Finding the share of La replaced by Y that gives LaHO (P4/nmm) a chosen formation energy

At what share of La replaced by Y does the formation energy of LaHO (P4/nmm) come to -2.290 eV/atom, give or take 0.004 eV/atom? This search answers the question with PBE calculations run in Quantum ESPRESSO. Runs are available at 0, 37.5, 50, 87.5 and 100 % and at no other settings.

The search opens with a run at 50 %, which gives -2.230 eV/atom. Since the result is above the target and one run gives no direction, we add a run at 0 %, which yields -2.212 eV/atom. Since the last step took us away from the target, the next setting is 87.5 %, on the other side. It gives -2.269 eV/atom. The change was in the right direction but too small. Going further, to 100 %, gives -2.289 eV/atom. This is within the tolerance, so the search is complete.